A search among crystals that contain lutetium for a chosen minimum direct gap

Among 10 crystals that contain lutetium, a crystal with a minimum direct gap of 5.177 eV, within 0.100 eV, was sought. Candidates were calculated one after another with TPSS in VASP 6.6.1. The crystal structures had been relaxed with PBE before these calculations were made.

Each candidate's mean atomic mass was available in advance and is shown in the table below.

```
candidate	structure	mean atomic mass (u)
KLuTeSe	Pmm2	105.2
LuAl2GaO6	R3	39.5
LuTlTe2	R-3m	158.6
RbLuTeSe	Pmm2	116.8
LaLuAl2O6	R32	46.4
CsLuTeSe	Pmm2	128.6
La3LuO6	Pm	68.8
LuYAl2O6	P-3m1	41.4
LuAlGa2O6	Cm	43.7
Lu2Si2O7	C2/m	47.1
```

Earlier results for crystals that contain lutetium showed that those with a higher mean atomic mass mostly had a smaller minimum direct gap, and this guided the choice of candidates.

Starting with LuTlTe2, the minimum direct gap was found to be 1.641 eV. Since the result was too low, the next candidate was chosen with a lower mean atomic mass. This was LaLuAl2O6 (46.4 u), which gave 5.170 eV. This crystal therefore matched the target of 5.177 eV, and the search was complete after two runs.